This section records a search for the biaxial strain in the (0001) plane that brings the band gap of W4Se7S (P3m1) to 0.754 eV, with a tolerance of 0.010 eV. All runs use LDA in GPAW. The structures used had previously been relaxed with rev-vdW-DF2. Calculations are available only at the following settings: 0, +0.8, +1.6 and +2.4 %.

Starting at +1.6 %, the result is 0.561 eV.

Too low so far. To find out which way to move, a second run is made at +0.8 %, and it yields 0.712 eV.

The step was in the right direction but fell short. A run further on, at 0 %, yields 0.784 eV.

No setting meets the tolerance. The neighbouring settings 0 % and +0.8 % give results on either side of the target of 0.754 eV, but neither is close enough. The nearer is 0 %, at 0.784 eV, and linear interpolation between the two places the target at about +0.33 %.

Below, the runs set out above are listed in full, in the order in which they were made.

| strain (%) | band gap (eV) |
|---|---|
| 1.6 | 0.561 |
| 0.8 | 0.712 |
| 0 | 0.784 |